The search ran over 12 crystals of 5 elements, looking for a formation energy of -2.0710 eV/atom within 0.1000 eV/atom. Candidates were calculated one after another with SevenNet-l3i5 in SevenNet 0.13.0. Here is the mean nearest-neighbour distance for each candidate, as known from earlier calculations.

| candidate | mean nearest-neighbour distance (Å) |
|---|---|
| Zr4Ta3VC4N4 (P3m1) | 2.25 |
| Li4Ti2SiSnO10 (P-4m2) | 1.84 |
| Mg4Cr4P4BrCl3 (Imm2) | 2.45 |
| Al2GaIn5As2P6 (Cm) | 2.49 |
| KNaLa2Sn4O12 (Pmm2) | 2.15 |
| AlGa3In2Sb3As3 (P1) | 2.59 |
| CaRuPbBiO6 (F-43m) | 2.19 |
| Na2Pb6BiSbO12 (R-3) | 2.21 |
| Ba2SrHfTi2O9 (P3m1) | 2.15 |
| LaTaSiGeO8 (I-4m2) | 1.80 |
| Al4In4Sb3AsP4 (Cm) | 2.50 |
| Ca2LiLaTi4O12 (I4/mmm) | 2.10 |

Earlier work on crystals of 5 elements had shown that a larger mean nearest-neighbour distance mostly meant a higher formation energy, so we chose accordingly.

We started with Al4In4Sb3AsP4, which gave -0.2656 eV/atom. With the result above the target, we chose Ca2LiLaTi4O12, which had a smaller mean nearest-neighbour distance at 2.10 Å, and got -3.0360 eV/atom. Going by a straight line through the two latest results, we wanted a mean nearest-neighbour distance near 2.24 Å. That pointed to Zr4Ta3VC4N4, with 2.25 Å, which gave -0.7121 eV/atom. The value was too high. Next came KNaLa2Sn4O12, a crystal with a smaller mean nearest-neighbour distance (2.15 Å), and it gave -2.1186 eV/atom. That matched -2.0710 eV/atom, which made this the crystal we had been after.